At which pressure does the density of K5AgTe3 (P-62m) reach 3.51 g/cm³, within 0.02 g/cm³? This section answers the question with PBEsol calculations in GPAW. You may choose only among 0, 0.5, 1 and 2 GPa, since no other settings can be run.

The search begins with a run at 0 GPa, which gives 3.02 g/cm³.

We know that pressure raises the density. With the current value too low, this points to 1 GPa as the next setting, which gives 3.28 g/cm³.

A linear estimate from the last two runs puts the target near 1.88 GPa. The nearest setting we can use is 2 GPa. It gives 3.51 g/cm³.

That is close enough to 3.51 g/cm³, and no further runs are needed.